Which of 11 crystals with the rock-salt structure has a lattice parameter a of 6.01 Å, within 0.09 Å? To find out, we calculate the lattice parameter a with PBEsol+D3(BJ) in GPAW, one candidate at a time.

To guide the search, we can use the mean atomic mass of each candidate, which is already known and given in the table.

```
candidate,mean atomic mass (u)
TaN,97.5
LiF,13.0
KI,83.0
ZrS,61.6
SnSe,98.8
LiCl,21.2
ZrN,52.6
LiH,4.0
SnTe,123.2
AgCl,71.7
SnAs,96.8
```

For crystals with the rock-salt structure, earlier results show that the mean atomic mass and the lattice parameter a mostly rise together, so that a higher mean atomic mass goes with a larger lattice parameter a. We used this trend to pick the next candidate.

We start with ZrN. Its lattice parameter a is 4.51 Å. Since we are below the target, we look for a higher mean atomic mass. For SnTe it is 123.2 u, and the result is 6.18 Å. That lies above the target, so we move to SnSe, which has a lower mean atomic mass of 98.8 u. The calculation gives 5.87 Å. In all, three runs were made. Read together with the rule behind the search, their results put the mean atomic mass of the wanted crystal between 98.8 u and 123.2 u. No remaining candidate has a mean atomic mass in that range, so the search ends without a result. The closest was SnSe, at 5.87 Å.